The search concerns which of 8 crystals that contain aluminium has a bulk modulus of 125.30 GPa to within 2.00 GPa. Candidates are evaluated one by one using rVV10 in the unnamed code. The volume per atom of each candidate, as known from earlier calculations, is listed in the following table.

```
candidate,volume per atom (Å³)
Al4BiSb3 (I4mm),28.596
Al4Si4Te3S (Pm),26.511
Al2Se5 (C2/m),25.696
BaAlSiH (P3m1),21.404
Al2Si2TeS (P2/m),24.924
AlGa2InO6 (Cm),11.511
ZnAlGaSiAs4 (I-4),23.245
AlB5N6 (P-62m),9.845
```

In previous results for crystals that contain aluminium, the volume per atom and the bulk modulus tend to move in opposite directions, so a larger volume per atom is taken to indicate a lower bulk modulus when candidates are selected.

The first candidate, ZnAlGaSiAs4, yields a bulk modulus of 63.31 GPa. As the result is too low, AlB5N6 is calculated next, its volume per atom of 9.845 Å³ being smaller. It yields 124.01 GPa. This crystal is therefore the one sought, and the search was ended after two runs.